# Transverse strain of Al2AsP (Pmn2_1) as a function of strain along [010] under uniaxial stress

We search for the strain along [010] under uniaxial stress that brings the transverse strain of Al2AsP (Pmn2_1) to −0.627 % within 0.060 %, using PBEsol in ABINIT. The available runs cover -2.4, -1.2, +1.2 and +2.4 % and no settings in between.

The search begins at −2.4 %, which gives 0.632 %.

The current result is too high, and a crystal that is stretched in one direction usually shrinks across it. The search therefore tries +1.2 % next and obtains −0.307 %.

A straight line through the last two runs reaches the target at about +2.4 %. The nearest available setting is +2.4 %, which gives −0.602 %.

This lies within the tolerance around the target of −0.627 %, so the search stops after three runs.

The following table collects all runs from this study in the order they were carried out.

| strain (%) | transverse strain (%) |
|---|---|
| −2.4 | 0.632 |
| 1.2 | −0.307 |
| 2.4 | −0.602 |